The uniaxial stress of W3MoO12 (I4mm) was to be brought to -6.2 GPa, within 1.0 GPa, by choice of the strain along [100] under uniaxial stress. The runs used HSE06 in VASP. Runs were possible only at the following settings: -2.4, -1.2, +1.2 and +2.4 %.

The first run, at +2.4 %, gave 11.9 GPa.

The value so far was too high. Since more stretching needs more tensile stress, the next run used -1.2 %, which gave -6.2 GPa.

This was within the tolerance, and the search ended after two runs.